The task was to find the number of layers at which the band gap of AuBr (P4_2/ncm) reached 2.609 eV, within 0.020 eV. This was answered with calculations using HSE06@PBE in GPAW. The crystal structures had been relaxed beforehand with r2SCAN+D3(BJ). Runs were limited to 1, 2, 3 and 4 layers, and the answer was sought among these settings only.

At 1 layer, the first calculation gave 2.923 eV.

The opening run sat at one end of the range of settings, and its result was too high. That left settings on one side only, and the run at 2 layers that followed gave 2.595 eV.

This was close enough to the target, and we stopped the search at that point.